## Effective hole mass of crystals of space group I-4: search for a set value

Task: among 10 crystals of space group I-4, find one with an effective hole mass of 0.40 mₑ (tolerance 0.01 mₑ). Method: r2SCAN, in VASP, one candidate per run.

Minimum direct gap of the candidates, from earlier calculations:

<table>
<tr><th>candidate</th><th>minimum direct gap (eV)</th></tr>
<tr><td>AlInCdTe4</td><td>1.810</td></tr>
<tr><td>Mg4HgTe5</td><td>2.174</td></tr>
<tr><td>ZnGaInTe4</td><td>1.400</td></tr>
<tr><td>In4SeC2S</td><td>0.791</td></tr>
<tr><td>ZnCuAgSiSe4</td><td>0.715</td></tr>
<tr><td>Al2CuAuSe4</td><td>1.062</td></tr>
<tr><td>GaInCdSe4</td><td>1.648</td></tr>
<tr><td>Ca2SiSnP4</td><td>2.187</td></tr>
<tr><td>Ga2CdSe4</td><td>1.934</td></tr>
<tr><td>Li2HgI4</td><td>2.470</td></tr>
</table>

Earlier results for crystals of space group I-4 show that those with a larger minimum direct gap mostly have a larger effective hole mass. This guides the choice among the candidates.

For In4SeC2S, the first candidate, the effective hole mass is 0.18 mₑ. Too low. Next candidate, larger in minimum direct gap: GaInCdSe4 (1.648 eV), with 0.34 mₑ. A straight line through the last two results puts the target at a minimum direct gap of about 1.969 eV. Nearest among those left: Ga2CdSe4 (1.934 eV), which gives 0.36 mₑ. Too low, so a crystal with a larger minimum direct gap is next: Mg4HgTe5, with minimum direct gap 2.174 eV. It gives 0.40 mₑ. The target is 0.40 mₑ, and this crystal meets it. Total: four runs.